Using VASP with PBEsol, several runs were made to find the strain along [001] under uniaxial stress at which CuAu (P4/mmm) has a uniaxial stress of −0.451 GPa, allowing a difference of 0.200 GPa. Only a fixed set of settings is available for the runs, namely -3, -1.5, +1.5 and +3 %.

A first run is made at −3 %, and it gives −1.032 GPa.

The current result is too low. From physics it is known that more stretching needs more tensile stress. Following this, the next run used +1.5 % and gave 0.951 GPa.

A linear estimate from the last two runs gives about −1.7 %. The next run is therefore made at −1.5 %, the nearest available setting, and gives −0.483 GPa.

This meets the target of −0.451 GPa within the tolerance, and the search ends.